## Finding the biaxial strain in the (0001) plane that gives Sb2TeSe2 (R-3m) the band gap we want

The question was at which biaxial strain in the (0001) plane the band gap of Sb2TeSe2 (R-3m) reaches 0.27 eV, within 0.01 eV. I answered it with r2SCAN+rVV10 calculations in VASP. Before these calculations, I relaxed the structures with PBE+D3(BJ). For the setting itself, the options are limited to -1, 0, +1 and +2 %.

The run at 0 % came first, with 0.30 eV. Too high, but with only one run I couldn't tell which way to move. A second run at +1 % gave 0.27 eV. This lands close enough to the target of 0.27 eV, and the search ended after two runs.